Locating a desired minimum optical phonon frequency among crystals of two elements

Among 12 crystals of two elements, one with a minimum optical phonon frequency of 218.24 cm⁻¹, within 7.00 cm⁻¹, was searched for by calculating candidates one by one with PBEsol in SIESTA. Earlier calculations provide the volume per atom for every candidate, as given below.

| candidate | structure | volume per atom (Å³) |
|---|---|---|
| Au2S | Pn-3m | 24.23 |
| WSi2 | P6_222 | 13.36 |
| Ba2Mg | I4/mcm | 45.40 |
| AuSn2 | fluorite | 25.16 |
| TiPd3 | Cu3Au type | 14.39 |
| RhB | NiAs type | 10.05 |
| NiSn | NiAs type | 16.96 |
| YPt3 | Cu3Au type | 16.80 |
| NaBi | P4/mmm | 28.03 |
| Li3Ga | Fm-3m | 15.73 |
| Au3Hg2 | C2/m | 17.78 |
| CdO | wurtzite | 16.21 |

For crystals of two elements, earlier results indicate that the minimum optical phonon frequency is mostly lower where the volume per atom is larger. This served as a guide in the search.

Starting with YPt3, we obtain a minimum optical phonon frequency of 124.53 cm⁻¹.

Next, RhB was chosen for its smaller volume per atom of 10.05 Å³, since the previous value was too low. It yields 217.31 cm⁻¹.

Accordingly, this is the crystal being sought, found after two runs.